Which biaxial strain in the (010) plane sets the mean nearest-neighbour distance of YTlSeO (Pmm2) to a given value

Question: at what biaxial strain in the (010) plane does the mean nearest-neighbour distance of YTlSeO (Pmm2) reach 2.5170 Å, within 0.0020 Å? I answered this with PBE calculations in VASP. The setting can only take the values -0.8, 0, +0.8 and +1.6 %.

I began at 0 % and got 2.5032 Å. The value so far is too low. Since stretching a crystal usually moves its atoms apart, the next setting to try is +1.6 %, which gives 2.5205 Å. The target lies between the results at 0 % and +1.6 %, so next is +0.8 %: 2.5114 Å. The search ends without a setting inside the tolerance. 2.5170 Å lies between the results of the neighbouring settings +0.8 % and +1.6 %. Of the two, +1.6 % is closer, with 2.5205 Å. Drawing a straight line between both results gives about +1.29 % at the target.